## Screening crystals that contain gallium for a crystal with a given minimum direct gap

Suppose we need a crystal with a minimum direct gap of 0.56 eV, within 0.10 eV, from a set of 14 crystals that contain gallium. Calculations with LAK in VASP are done for one candidate after another. The following table gives the volume per atom of the candidates, as found in earlier calculations.

| candidate | volume per atom (Å³) |
|---|---|
| GaInAs2 (R3m) | 26.94 |
| Ga3As2P (I-4m2) | 22.90 |
| ScAl2Ga3N6 (P31m) | 11.75 |
| Sc2GaN3 (P-3m1) | 10.99 |
| AlGaPN (P3m1) | 15.51 |
| GaIn4BN6 (P3) | 13.30 |
| AlGaIn4N6 (P3) | 14.34 |
| GaBPN (Pmc2_1) | 12.10 |
| GaAlAs2 (P-4m2) | 23.74 |
| Ga2AsP (P-4m2) | 22.39 |
| AlGaIn2As4 (P3m1) | 26.79 |
| GaAl3N4 (P3m1) | 10.80 |
| GaAlN2 (P3m1) | 11.14 |
| Ga2AsP (R3m) | 22.44 |

Earlier results for crystals that contain gallium show that those with a larger volume per atom mostly have a smaller minimum direct gap. This guides the choice of the next candidate.

The first candidate is GaInAs2, and its minimum direct gap comes out as 0.19 eV.

Since the result is too low, we move to GaAlAs2, whose volume per atom of 23.74 Å³ is smaller. Its result is 1.72 eV.

The last two results, taken along a straight line, point to a volume per atom of about 26.17 Å³. Among those left, AlGaIn2As4 with 26.79 Å³ is nearest, and it gives 0.52 eV.

This crystal is the one we were looking for, found after three runs.